The task is to find, among 12 cadmium-doped crystals, one with a substitution energy of 1.7 eV, give or take 0.1 eV. Each candidate is calculated in turn with PBEsol in VASP.

The distance to the site's neighbours of every candidate is known from previous calculations. Here they are.

| candidate | crystal structure | defect | mean distance to neighbours (Å) |
|---|---|---|---|
| Cr4AlGaC2 | P-6m2 | Cd-doped, cell of 32 atoms | 2.78 |
| GaAlAs2 | P3m1 | Cd-doped, cell of 36 atoms | 2.59 |
| Mg2Al5 | I4/mmm | Cd-doped, cell of 35 atoms | 2.97 |
| Na3AgO | Pm-3m | Cd-doped, cell of 35 atoms | 3.35 |
| RbZnF3 | cubic perovskite | Cd-doped, cell of 40 atoms | 2.19 |
| InAuTe2 | P3m1 | Cd-doped, cell of 36 atoms | 2.86 |
| ScGaBi2O6 | R3 | Cd-doped, cell of 40 atoms | 2.41 |
| InAgSe2 | R-3m | Cd-doped, cell of 28 atoms | 2.82 |
| Hf4Al3 | P6/mmm | Cd-doped, cell of 28 atoms | 2.94 |
| Li | hcp | Cd-doped, cell of 48 atoms | 2.96 |
| Al4CuPt | R-3m | Cd-doped, cell of 24 atoms | 2.63 |
| Ti3Sn | P6_3/mmc | Cd-doped, cell of 24 atoms | 2.91 |

Among cadmium-doped crystals, a larger distance to the site's neighbours usually goes with a lower substitution energy. The search uses this as a guide.

We start with Cd-doped Ti3Sn. The calculation gives 1.4 eV.

That is too low, so the next candidate should have a smaller distance to the site's neighbours. The choice is Cd-doped Cr4AlGaC2, whose distance to the site's neighbours is 2.78 Å. It gives 1.2 eV.

The guide misleads here. The result for Cd-doped Cr4AlGaC2 moved away from the target, showing that the distance to the site's neighbours is not everything. We keep going. The next candidate, Cd-doped GaAlAs2, has a smaller distance to the site's neighbours of 2.59 Å and gives 1.1 eV.

The result for Cd-doped GaAlAs2 moved away from the target, against the rule of thumb. So the distance to the site's neighbours is not all that counts. The search goes on. We need a higher result, which points to a smaller distance to the site's neighbours. Cd-doped ScGaBi2O6, with 2.41 Å, gives 1.7 eV.

This crystal is the one the search was looking for.